We look for the biaxial strain in the (110) plane that brings the strain normal to the plane of MnNi3 (Cu3Au type) to -0.59 %, to within 0.10 %, with LDA calculations run in VASP 6.6.1. Only -1.6, -0.8, +0.8 and +1.6 % are available as settings for the runs.

At +1.6 %, the first result is -1.04 %. The current result is too low. Because a crystal that is stretched in a plane usually gets thinner across it, the step goes to -0.8 %. It gives 0.61 %. A straight line through the last two results points to roughly +0.95 %. We take +0.8 %, the nearest setting available, and get -0.55 %. That meets the target -0.59 % within the tolerance. Search complete after three runs.